At which biaxial strain in the (0001) plane does the volume per atom of MoP (WC type) reach 14.15 Å³, within 0.04 Å³? We answer this with PBEsol calculations in VASP 6.6.1. We can only run the calculations at -2, -1, 0, +1 and +2 %.

We start at −1 % and get 13.95 Å³. Our value is too low, and stretching a crystal usually gives it more volume. The search therefore moves to 0 %, where we get 14.14 Å³. This meets the target of 14.15 Å³ within the tolerance. The search is complete.